**Picking out one of the crystals that contain gallium by its band gap**

We're looking among 13 crystals that contain gallium for one with a band gap of 0.8 eV, give or take 0.1 eV. Each candidate is calculated with LDA in FLEUR MaX-R8.1, one after the other. We took the structures as relaxed with PBE+D3(BJ) and then ran the calculations on them.

The mean atomic mass of every candidate is known in advance, so here it is.

| candidate | structure | mean atomic mass (u) |
|---|---|---|
| Ga2In2TeSe3 | P3m1 | 92 |
| AlGaIn2Te4 | P3m1 | 105 |
| GaAsSe2S2 | Pm | 61 |
| GaN | P6_3mc | 42 |
| GaSe | P6_3mc | 74 |
| Li3Al2GaS6 | C2 | 28 |
| Ga2BiSb | P4mm | 118 |
| GaAuO2 | P4mm | 75 |
| AlGaTeSe2 | R3m | 76 |
| GaAuCl4 | C2/m | 68 |
| Ga2SeS | P3m1 | 63 |
| Ga2In2Se3S | P3m1 | 80 |
| GaInSe2 | Pm | 86 |

For crystals that contain gallium, the mean atomic mass and the band gap have mostly moved in opposite directions in earlier results: a higher mean atomic mass, a smaller band gap. That tells us where to look next.

The first candidate is GaN, which gives 1.3 eV. Since that's too high, we look for a higher mean atomic mass. For Ga2SeS the mean atomic mass is 63 u, and the result is 0.9 eV. That meets the target of 0.8 eV within the tolerance, so this crystal is the answer. The search took two runs.